The target is an effective hole mass of 0.263 mₑ, within 0.040 mₑ, among 11 crystals of space group P2/m. Calculations with rev-vdW-DF2 in VASP were done for one candidate at a time. The table below lists the band gap of each candidate, taken from earlier calculations.

```
candidate  band gap (eV)
HfPtS4              0.66
SnPbCl4             2.15
PtSnS4              0.78
Sn2Se3S             0.48
CdPbBr4             2.57
GeBiSbTe4           0.37
ScSbTeSe2           0.32
ZrSeS               0.30
BiSbTeSe2           0.33
HfSeS               0.42
GeSn3S8             0.83
```

The choice of candidates was guided by earlier results for crystals of space group P2/m, in which a larger band gap is mostly accompanied by a larger effective hole mass.

First, GeBiSbTe4 was calculated, and the result is 0.068 mₑ.

Since the result is too low, I moved to PtSnS4, whose band gap is larger at 0.78 eV, and this gives 0.549 mₑ.

A linear estimate based on the last two results suggests a band gap of about 0.54 eV. Of the remaining crystals, Sn2Se3S (0.48 eV) lies nearest to this, and its result is 0.702 mₑ.

The result for Sn2Se3S moved away from the target, against the rule of thumb, so the band gap is clearly not all that matters. The search continues below. Since the result is too high, I moved to HfSeS, whose band gap is smaller at 0.42 eV, and this gives 0.260 mₑ.

As this falls within the tolerance, this crystal is the one sought, and no further crystals were examined.